Runs with PET-OMat-S+D3(BJ) in UPET were carried out on WS2 (P6_3/mmc) to find the pressure that gives a lattice parameter a of 3.120 Å, within 0.002 Å. Only the settings 0, 2, 4 and 6 GPa are available for the runs.

A first run was made at 2 GPa, giving 3.136 Å.

With the value so far being too high, the search is moved towards 4 GPa, because pressure usually shortens the lattice parameters. This run gives 3.121 Å.

The value is accepted, since it falls within the tolerance of the target. The search ends after two runs.